## Tuning the Debye temperature of Hf4NbC3N2 (Imm2) by share of Hf replaced by Zr

At what share of Hf replaced by Zr does the Debye temperature of Hf4NbC3N2 (Imm2) reach 675.79 K, within 6.00 K? To be settled by PET-MAD-S 1.6 calculations in UPET. The available settings are 25, 50, 75 and 100 %. No runs are possible between or beyond them.

First run at 50 %: 587.88 K.
Since the value is too low and one run cannot show the trend, a run at 75 % follows. It gives 624.73 K.
Still short of the target after the last step, so further in the same direction, to 100 %. Result: 676.54 K.
That meets the target of 675.79 K within tolerance. No further runs needed.
Interpolated between runs: 675.79 K exactly at roughly 99.6 %.